# Matching a required lattice parameter a within crystals of space group Fm-3m that contain oxygen

Which of 12 crystals of space group Fm-3m that contain oxygen has a lattice parameter a of 7.70 Å, within 0.04 Å? We calculate the lattice parameter a one candidate at a time with PBEsol in VASP. For all candidates, the mean atomic mass is available beforehand:

| candidate | mean atomic mass (u) |
|---|---|
| Ba2LaSbO6 | 63 |
| Ba2LaTaO6 | 69 |
| Sr2CaWO6 | 50 |
| Sr2ReWO6 | 64 |
| Ba2TiNbO6 | 51 |
| Sr2AlSbO6 | 42 |
| ScTaPb2O6 | 74 |
| Sr2AgIO6 | 51 |
| Sr2CoWO6 | 51 |
| Ba2FeCuO6 | 49 |
| TaMn2AlO6 | 41 |
| RuPb2BiO6 | 82 |

Among crystals of space group Fm-3m that contain oxygen, previous calculations indicate that those with a higher mean atomic mass tend to have a larger lattice parameter a. The search uses this trend. The search begins with Ba2LaTaO6. Its calculated lattice parameter a is 8.66 Å. To lower the result, the search moves to a lower mean atomic mass with TaMn2AlO6 (41 u), which gives 7.58 Å. A straight line through the last two results puts the target at a mean atomic mass of about 44 u. Of the remaining candidates, Sr2AlSbO6 comes nearest (42 u) and gives 7.77 Å. The search ends without a match. The results so far and the guiding rule place the wanted crystal at a mean atomic mass between 41 u and 42 u, yet no untried candidate lies in that interval. The closest result, 7.77 Å, belongs to Sr2AlSbO6.